The formation energy of Nb2PdS6 (single layer) as a function of share of S replaced by Se: work so far

For Nb2PdS6 (single layer), the task is to tune the share of S replaced by Se until the formation energy is -0.78 eV/atom, within 0.01 eV/atom. Each setting is calculated with PBE in VASP. We can run the calculation at 0, 16.7, 50, 83.3 and 100 %, but not at settings between these values.

At 16.7 %, the starting point, the result is -0.81 eV/atom. That is too low, and one run does not tell us which way to go, so we made a second run at 0 %. It gives -0.83 eV/atom. From a linear estimate through the last two points, the target lies near 42 %. We ran the closest available setting, 50 %, and obtained -0.77 eV/atom. This lies close enough to the target value of -0.78 eV/atom, so no further runs are needed.